We look for the share of P replaced by N that brings the lattice parameter a of AlGa4P5 (Imm2) to 3.21 Å, allowing a deviation of 0.03 Å. The runs are PBE calculations carried out in Quantum ESPRESSO 7.5. Here the available settings are 0, 20, 60, 80 and 100 %, and results exist for no others.

A first calculation at 80 % yields 3.34 Å. The value is above the target, but one run alone does not show the direction, so we try 20 % next and obtain 3.77 Å. The linear estimate from the last two runs is about 98 %, so the next run is at the nearest available setting, 100 %. It gives 3.20 Å. With this result inside the tolerance, the search is finished.